# Locating a given maximum zone-centre phonon frequency without LO shift among crystals of four elements

This record addresses the following question: which of 15 crystals of four elements has a maximum zone-centre phonon frequency without LO shift of 204.6 cm⁻¹, within 20.0 cm⁻¹? The maximum zone-centre phonon frequency without LO shift is calculated for one candidate at a time with PBE+D3(BJ) in VASP 6.6.1. The table below lists, for each candidate, the bulk modulus obtained in earlier calculations.

| candidate | bulk modulus (GPa) |
|---|---|
| InBSbN (P-6m2) | 61.3 |
| Pt2TeSe2S (P3m1) | 72.0 |
| MnPbI2Cl2 (P2/m) | 17.8 |
| LaYGeI2 (R3m) | 26.1 |
| Al2Se2BrCl (Pmm2) | 30.0 |
| Ti2IBrN2 (Pmm2) | 46.6 |
| In2BrClO2 (Pmm2) | 32.8 |
| Zr2BrN2Cl (R3m) | 52.9 |
| TaWSe2S2 (P-6m2) | 58.6 |
| HfTaSe3S (P3m1) | 41.0 |
| Ga3InTe2Se2 (P3m1) | 27.7 |
| Ti2BrN2Cl (Pmm2) | 47.2 |
| LiBiSO (P4/nmm) | 73.9 |
| CaMgHN (I4_1md) | 72.6 |
| GaTlTeSe (P-6m2) | 26.5 |

In earlier results for crystals of four elements, the maximum zone-centre phonon frequency without LO shift was mostly higher when the bulk modulus was higher. This tendency is used to select among the candidates. Calculated first, Ga3InTe2Se2 has a maximum zone-centre phonon frequency without LO shift of 281.8 cm⁻¹. To bring the result down, a crystal with a lower bulk modulus is chosen, namely MnPbI2Cl2 at 17.8 GPa, and it yields 199.2 cm⁻¹. The result is close enough to 204.6 cm⁻¹, so this is the crystal that was looked for. The search took two runs.